This search looks for the pressure at which the density of Se (C2/m) equals 5.72 g/cm³, to within 0.03 g/cm³. All runs are done with r2SCAN in VASP. The search is limited to the settings 0, 1.5, 3, 4.5 and 6 GPa, since runs are possible there and nowhere else.

A first run at 3 GPa gives 6.00 g/cm³.

The current result is too high, and pressure raises the density. The search therefore continues with 0 GPa, which gives 5.72 g/cm³.

That meets the target within the tolerance, so the search finishes with two runs.